This protocol describes a search for the biaxial strain in the (0001) plane at which the density of GaIn3Se3S (P3m1) equals 5.418 g/cm³ within 0.009 g/cm³. All runs use PBE+D3(BJ) in GPAW 26.7.0. No settings other than -2.4, -1.6, -0.8 and 0 % can be used for a run.

The first run, at 0 %, gives 5.239 g/cm³.

Known from physics: stretching a crystal usually lowers its density. With the current value too low, the search moves to -1.6 % and obtains 5.352 g/cm³.

Drawing a straight line through the last two results, we expect the target near -2.53 %. The closest setting we can use is -2.4 %. It gives 5.412 g/cm³.

This lies within the tolerance around the target of 5.418 g/cm³, so the search ends after three runs.

The table that follows records each run in turn, in the order of execution.

| strain (%) | density (g/cm³) |
|---|---|
| 0 | 5.239 |
| -1.6 | 5.352 |
| -2.4 | 5.412 |